To find out which share of Cd replaced by Co gives CdO (rock salt) a Poisson's ratio of 0.455, within 0.005, we carry out a series of PBEsol calculations in VASP 6.6.1. Calculations are available only at the following settings: 0, 25, 50 and 75 %.

The search opens with a run at 25 %, which gives 0.371. Since the result is too low and one point says nothing about the trend, we add a run at 75 %. It gives 0.452. The result lies within the tolerance of the target value, so no further runs are needed.